At what biaxial strain in the (001) plane does the strain normal to the plane of NaAgO (half-Heusler) come to -0.6 %, to within 0.1 %? I looked for it with PBEsol, run in SIESTA. The runs are limited to -2, -1, +1 and +2 %.

Starting at -1 %, I got 0.5 %.

Right now the value is too high. Since a crystal that is stretched in a plane usually gets thinner across it, I moved to +1 %. The value there is -0.5 %.

That result meets the target within the tolerance. No further runs are needed.